The task was to find a crystal with a Debye temperature of 503 K, within 20 K, among 11 crystals of space group P-6m2. Calculations used PET-MAD-S 1.6 in UPET, one crystal after another.

The table shows the mean nearest-neighbour distance of the candidates, as found in earlier calculations.

| candidate | mean nearest-neighbour distance (Å) |
|---|---|
| Ta2MoN3 | 2.200 |
| SrCdSi | 2.882 |
| HfRuWC | 2.316 |
| CsSr2AsI2 | 3.381 |
| Nb6AlSiC4 | 2.293 |
| KSnPBr2 | 2.778 |
| K4PCl | 3.186 |
| Sr2Ag2SbAs | 2.924 |
| Zr3HfNb4N8 | 2.233 |
| Cr2CO | 2.019 |
| Ti4AlInC2 | 2.321 |

Earlier results for crystals of space group P-6m2 showed a pattern. Those with a larger mean nearest-neighbour distance mostly had a lower Debye temperature. This guided the choice.

First came HfRuWC. Its Debye temperature was 379 K. Too low. The next candidate needed a smaller mean nearest-neighbour distance. Cr2CO had 2.019 Å and gave 837 K. The linear estimate gave a mean nearest-neighbour distance of about 2.236 Å. Zr3HfNb4N8, at 2.233 Å, was the nearest candidate left. Its result was 664 K. This was too high. We picked Nb6AlSiC4, with a larger mean nearest-neighbour distance of 2.293 Å. The result was 565 K. The target window for mean nearest-neighbour distance was set at 2.293 Å to 2.316 Å. It followed from the earlier results and the rule that guided the search. No candidate left untried had a mean nearest-neighbour distance inside it. The nearest value was Nb6AlSiC4's, 565 K. The search ended there.